**Matching a target formation energy within crystals that contain indium**

Looking among 9 crystals that contain indium for a formation energy of -0.55 eV/atom within 0.07 eV/atom. Formation energy is calculated for one candidate at a time, with LDA in SIESTA 5.4.2. Each candidate already has a calculated mean nearest-neighbour distance, listed below.

| candidate | structure | mean nearest-neighbour distance (Å) |
|---|---|---|
| AlIn3SbAsP2 | Ima2 | 2.496 |
| YSc2InO6 | R3 | 2.091 |
| Al3Ga2InN6 | Pm | 1.902 |
| InBN2 | R3 | 1.628 |
| YSc2InN4 | P2/m | 2.258 |
| InAg6Sn | P4/mmm | 2.903 |
| AlIn5N6 | P-4m2 | 2.092 |
| ScTaIn2As2 | F222 | 2.776 |
| InAgSn2 | P-6m2 | 2.846 |

Earlier results for crystals that contain indium show that those with a larger mean nearest-neighbour distance mostly have a higher formation energy. This guides the choice.

Run 1 is InAg6Sn, with formation energy at -0.04 eV/atom. The result is too high, so ScTaIn2As2 follows, its mean nearest-neighbour distance smaller at 2.776 Å. Result -0.25 eV/atom. By a straight line through the last two points, the target lies near 2.595 Å in mean nearest-neighbour distance. AlIn3SbAsP2 (2.496 Å) is nearest and gives -0.22 eV/atom. AlIn3SbAsP2 moved away from the target, against the rule of thumb, so mean nearest-neighbour distance is not all that counts. The search continues. To bring the result down, AlIn5N6 was tried, having a smaller mean nearest-neighbour distance of 2.092 Å. It gives -0.58 eV/atom. This crystal lies within tolerance of the target, and the search is complete.